At which biaxial strain in the (001) plane does the minimum direct gap of Bi2SeO2 (I4/mmm) reach 1.913 eV, within 0.020 eV? We answer this with calculations using r2SCAN in GPAW 26.7.0. Before these calculations, the crystal structures had been relaxed with a different method, PBEsol. The available settings are 0, +0.75, +1.5 and +2.25 %, and runs can only be done at these values.

The first run, at +0.75 %, gives 1.787 eV.

This value is below the target. With only one run, we cannot yet tell which direction helps, so we try 0 % next and get 1.906 eV. We have hit the target of 1.913 eV closely enough, so no more runs are needed. In total the search took two runs.